The aim is the biaxial strain in the (001) plane at which the volume per atom of Sc3AlIn2N6 (C2/m) comes to 11.08 Å³, within 0.02 Å³. The runs use PBEsol in VASP 6.6.1. Calculations are available only at -2.4, -1.6, -0.8 and 0 %.

The first run, at 0 %, gives 11.21 Å³. The current value is too high, and stretching a crystal usually gives it more volume. This points to -1.6 % as the next setting. It gives 10.98 Å³. By a linear estimate the target lies at about -0.90 %. The run at -0.8 %, the nearest setting, gives 11.09 Å³. This is within the tolerance, so the search ends.